**A target effective hole mass among crystals of two elements**

The task is to pick from 13 crystals of two elements the one whose effective hole mass is 0.49 mₑ, to within 0.06 mₑ. Each candidate in turn is calculated with r2SCAN+D3(BJ), using GPAW 26.7.0. The geometries come from an earlier relaxation with PBEsol. The table below shows the band gap of each candidate, as found in earlier calculations.

```
candidate             band gap (eV)
BaS2 (I4/mmm)                  1.55
CdTe (wurtzite)                1.30
CdS (wurtzite)                 1.65
Li2S (antifluorite)            3.86
SrCl2 (fluorite)               5.99
KBr (rock salt)                5.14
CdSe (wurtzite)                1.13
CuI (zinc blende)              1.80
BaO2 (I4/mmm)                  2.62
KCl (rock salt)                5.95
Li2Te (antifluorite)           2.90
BaSe2 (I4/mmm)                 1.31
AlN (wurtzite)                 4.91
```

Among crystals of two elements, those with a larger band gap mostly have a larger effective hole mass, according to earlier results. The search follows this.

First comes CdTe, with a result of 0.25 mₑ. The result falls short of the target, so a larger band gap is needed. CdS has 1.65 eV and gives 0.40 mₑ. Assuming a straight line through the last two results, the target lies at a band gap of about 1.86 eV. We pick CuI, whose band gap of 1.80 eV is closest, and get 0.46 mₑ. CuI gives 0.46 mₑ and so meets the target. That took three runs.